# Searching films with (11-20) faces for a wanted electron affinity

Suppose we want a crystal with an electron affinity of 3.3 eV, give or take 0.1 eV, among 10 films with (11-20) faces. We calculate the electron affinity of the candidates one by one with PW91, using GPAW 26.7.0. Keep in mind that a different method, PBE, was used to relax the crystal structures before these calculations were done.

Earlier calculations already give the band gap of each candidate, as listed in the following table.

```
candidate           crystal structure                   film  band gap (eV)
SiSn(11-20)                      R-3m        8.5 Å, H-capped            0.8
Ga2SbP(11-20)                    P3m1                  6.2 Å            0.4
Li2TaSbO6(11-20)                  R-3                  7.8 Å            2.0
SnPbTeS(11-20)                    R3m                  6.6 Å            0.5
Al4Ga6Sb5P5(11-20)                  –  9 Å, P at the surface            0.5
In2AsP(11-20)                     R3m                  6.4 Å            0.6
GaAlP2(11-20)                    P3m1                  9.7 Å            1.7
Mg2SeS(11-20)                    P3m1                 12.5 Å            3.0
MgZn3Se2S2(11-20)                P3m1                  6.0 Å            2.4
MgZnTe2(11-20)                   P3m1                  6.7 Å            2.3
```

Among films with (11-20) faces, earlier results show that the electron affinity is mostly smaller when the band gap is larger. This guided which candidate we tried.

We start with SnPbTeS(11-20). Its electron affinity is 4.1 eV. Since we are above the target, we look for a larger band gap. For GaAlP2(11-20) it is 1.7 eV, and the result is 3.8 eV. This is too high, so we next take a crystal with a larger band gap: MgZn3Se2S2(11-20), whose band gap is 2.4 eV. It gives 3.6 eV. That is too high. The next candidate should have a larger band gap, so we choose Mg2SeS(11-20), with 3.0 eV, and obtain 3.4 eV. This crystal is therefore the one we set out to find, with 3.3 eV as the target, and no further candidates needed checking.